We search 10 crystals of three elements for one whose maximum zone-centre phonon frequency without LO shift equals 1105.76 cm⁻¹ within 40.00 cm⁻¹. Each candidate requires a calculation with PET-OMat-S+D3(BJ), carried out in UPET. Each candidate's mean atomic mass is available beforehand and is shown in the table.

```
candidate  structure  mean atomic mass (u)
Sn3SeS5         P3m1                  66.2
Mo2TeS3           Cm                  69.3
Zn7Se2S5         R3m                  55.4
ZnCdCl4         P2/m                  53.3
InB5N6         P-62m                  21.1
Y2SeS2         P-3m1                  64.2
CaLiSb        P4/nmm                  56.3
Ga4Te3S         P3m1                  86.7
InBiSe3       P2_1/m                 112.1
Sc5AlN6       P4/mmm                  28.0
```

In earlier results for crystals of three elements, the mean atomic mass and the maximum zone-centre phonon frequency without LO shift mostly move in opposite directions: a higher mean atomic mass goes with a lower maximum zone-centre phonon frequency without LO shift. This is used to select the next candidate. The search opens with ZnCdCl4. Its maximum zone-centre phonon frequency without LO shift is 246.31 cm⁻¹. The result falls short of the target. The next candidate therefore has a lower mean atomic mass: InB5N6 (21.1 u), which gives 1531.85 cm⁻¹. According to a straight line through the last two points, the target lies at a mean atomic mass of about 31.8 u. The remaining candidate closest to this is Sc5AlN6 (28.0 u), giving 777.34 cm⁻¹. The rule guiding the search and the values computed so far both point to a mean atomic mass from 21.1 u to 28.0 u. Every candidate not yet tried lies outside this interval. The search therefore ends after three runs, with Sc5AlN6 closest at 777.34 cm⁻¹.